Dependence of the maximum zone-centre phonon frequency without LO shift of ZrHfN (Cmmm) on the strain along [010] under uniaxial stress and search for a target value

Calculations with r2SCAN, performed in the unnamed code, are used to find the strain along [010] under uniaxial stress that brings the maximum zone-centre phonon frequency without LO shift of ZrHfN (Cmmm) to 571.4 cm⁻¹ within 1.0 cm⁻¹. Runs are possible at -2, -1, 0, +1 and +2 % only, and no other settings were considered.

The initial run is performed at +2 % and gives 548.9 cm⁻¹.
A value that was too low was obtained at the extreme setting used first, so that only one side of the range was left to be searched. The calculation with 0 % gave 554.2 cm⁻¹.
The previous step went in the right direction but not far enough. The next calculation is therefore performed further on, at −2 %, and gives 572.0 cm⁻¹.
This is within the tolerance of the target, 571.4 cm⁻¹, and the search was ended after three runs.